Search among crystals of three elements for a target minimum direct gap

Target: a minimum direct gap of 5.41 eV, within 0.20 eV. Candidates: 12 crystals of three elements. Each is calculated in turn with r2SCAN in VASP.

Known values of the volume per atom from earlier calculations are listed for all candidates.

| candidate | volume per atom (Å³) |
|---|---|
| Si5GeN8 (I-4) | 9.8 |
| AgBiSe2 (R-3m) | 24.8 |
| NaBO2 (P2_1/c) | 12.7 |
| Al2AsP (Cm) | 21.6 |
| Si2N2O (Imm2) | 12.0 |
| Sc2CdO4 (spinel) | 13.1 |
| Al5InP6 (P31m) | 21.3 |
| Al5As4P (Cm) | 22.4 |
| In8As5P3 (Amm2) | 27.4 |
| Li4BrN (R-3m) | 13.5 |
| NaBrO3 (P2_13) | 14.7 |
| GaB2As3 (Imm2) | 16.4 |

The choice of candidates relies on earlier results for crystals of three elements. There, the minimum direct gap mostly falls as the volume per atom rises. Those with a larger volume per atom mostly have a smaller minimum direct gap.

First, Al5InP6 is tried. Its minimum direct gap is 2.56 eV.

Too low. The next pick is Si2N2O, whose volume per atom is smaller, at 12.0 Å³. It gives 5.38 eV.

This is the crystal looked for. The search concludes.